The question is which biaxial strain in the (0001) plane gives Ta2CN (P3m1) a volume per atom of 12.810 Å³, with a tolerance of 0.020 Å³. MACE-MPA-0 calculations in MACE settle it. Only the settings -3, -2, -1 and 0 % are available for calculation, and no values in between can be run.

First, 0 %: the run gives 13.023 Å³.

It is known that stretching a crystal usually gives it more volume. Because the current value is too high, the next run used −1 % and obtained 12.918 Å³.

The last two runs, joined by a straight line, point to about −2.0 %. At −2 %, the nearest available setting, the result is 12.814 Å³.

Since the result is within the tolerance, the search ends.